The band gap of CsKICl (P4/mmm) should come to 5.06 eV (tolerance 0.01 eV). The pressure is varied, and each setting is calculated with HSE06@PBE in GPAW 26.7.0. Relaxation of the structures was done separately, with PBEsol, before the runs listed here. We can set up runs at 0, 0.5, 1 and 2 GPa and at no other setting.

Run 1, at 0 GPa, yields 4.94 eV.
Too low on the first run, which already used an extreme setting. The remaining choices all lie on one side. Trying 1 GPa: 5.01 eV.
The last two runs, joined by a straight line, put the target near 1.71 GPa. Next is 2 GPa, the nearest available, with 5.06 eV.
That is within the tolerance of the target, so the search stops here.